# Which pressure gives FePd (P4/mmm) the wanted lattice parameter a

Here I determine the pressure at which FePd (P4/mmm) reaches a lattice parameter a of 2.652 Å, within 0.002 Å, by calculation with PBEsol in VASP 6.6.1. Runs are only possible at 0, 2.5, 5, 7.5 and 10 GPa.

The first run, at 0 GPa, gives 2.663 Å. 2.5 GPa is the next setting I try, because the value is too high and pressure usually shortens the lattice parameters. It yields 2.652 Å. With this I have met the target of 2.652 Å after two runs.